**Searching crystals that contain bromine for a wanted effective hole mass**

The question is which of 9 crystals that contain bromine has an effective hole mass of 1.033 mₑ, within 0.090 mₑ. The effective hole mass is calculated with PBE in SIESTA, one candidate at a time. Below is the band gap of each candidate, taken from earlier calculations.

```
candidate      structure  band gap (eV)
KTlBr2             P-3m1          3.316
Na3ScBr4F2        I4/mmm          3.412
K2BrClO6              Cm          3.557
Rb2BrClO6             Cm          3.624
Cs2Pb2Br3Cl3       P-4m2          1.974
Cs2CdPbBr6        P4/mmm          1.435
Cs2Sn2Br3Cl3       P-4m2          0.807
Cs2AlInBr4Cl2     I4/mmm          2.132
Mn2BiBr            P-6m2          0.388
```

Earlier results for crystals that contain bromine show that those with a larger band gap mostly have a larger effective hole mass. I used this to choose the candidates.

The search begins with K2BrClO6, whose effective hole mass is 1.808 mₑ.

That is too high, so the next candidate has a smaller band gap: Cs2AlInBr4Cl2, at 2.132 eV. It gives 0.800 mₑ.

Since the value is too low, the next choice is KTlBr2, whose band gap is larger at 3.316 eV. The result is 1.066 mₑ.

That meets the target of 1.033 mₑ, and the search stops after three runs.